Among 8 crystals of space group P2_13, one was sought with a maximum zone-centre phonon frequency without LO shift of 198 cm⁻¹, within 8 cm⁻¹. The PET-MAD-S 1.6 calculations, run in UPET, took one candidate at a time. The table gives the mean atomic mass of each candidate, known in advance.

```
candidate  mean atomic mass (u)
PdSi                      67.25
BaPtSn                   150.37
SnSO                      55.59
PtSi                     111.58
OsSi                     109.16
NiSi                      43.39
CoSi                      43.51
CoGe                      65.78
```

Earlier results for crystals of space group P2_13 showed that those with a higher mean atomic mass mostly had a lower maximum zone-centre phonon frequency without LO shift, and this guided the choice. PdSi was calculated first. Its maximum zone-centre phonon frequency without LO shift came to 270 cm⁻¹. Too high, and the search moved to a higher mean atomic mass, choosing OsSi (109.16 u), which gave 466 cm⁻¹. With OsSi, the result drifted away from the target, showing that the mean atomic mass was not the whole story. The search carried on. With the result too high, the next pick was BaPtSn, whose mean atomic mass was higher at 150.37 u. It gave 203 cm⁻¹. This crystal met the target, and the search ended there.